### Finding the biaxial strain in the (001) plane that gives AuO2 (Fmmm) a target volume per atom

Problem: find the biaxial strain in the (001) plane for which the volume per atom of AuO2 (Fmmm) is 15.9 Å³, within 0.1 Å³. Method: calculations with r2SCAN+rVV10, carried out in VASP. Calculations can only be carried out at the following settings: -3, -1.5, 0, +1.5 and +3 %.

Starting at 0 %, we obtain 15.6 Å³. The value so far is too low. Since stretching a crystal usually gives it more volume, the next setting to try is +3 %, which gives 16.1 Å³. A straight line through the last two runs reaches the target at about +1.8 %. The nearest available setting is +1.5 %, which gives 15.9 Å³. This is within the tolerance of the target, so the search ends here.